I search 13 crystals that contain oxygen for an effective electron mass of 2.3 mₑ, within 0.1 mₑ. Each candidate gets its own PBE+U calculation in SIESTA 5.4.2. These values use structures that I first relax with r2SCAN. The minimum direct gap of each candidate is known from earlier calculations and appears in the table below.

```
candidate          structure  minimum direct gap (eV)
Mg2SiSnO6                 R3                      3.7
KScTi2O6                Pmm2                      3.6
ZrHf3O8                 Immm                      3.7
KScZr2O6                Amm2                      3.6
Ba3HfTi2O9              Amm2                      3.2
ZrSn2Pb3O9              Cmmm                      2.7
SrHfAl2O6              I-42m                      3.3
SnPbO3      cubic perovskite                      2.2
KScTi2O6                Amm2                      3.3
SrZrAl2O6             P4/mmm                      2.3
TiSiO4                 P-3m1                      3.7
Mg2TiSiO6                 R3                      3.9
SrAl2SnO6              I-42m                      1.0
```

I let earlier results for crystals that contain oxygen guide the choice. In those, the effective electron mass is mostly larger where the minimum direct gap is larger. I start with SrAl2SnO6, which gives 0.3 mₑ. Too low, so I move to a larger minimum direct gap. Mg2SiSnO6 has 3.7 eV and comes out at 0.4 mₑ. Since the result lies below the target, I pick Mg2TiSiO6, whose minimum direct gap is larger at 3.9 eV. It gives 2.3 mₑ. This meets the target 2.3 mₑ within the tolerance, and the search ends with this crystal.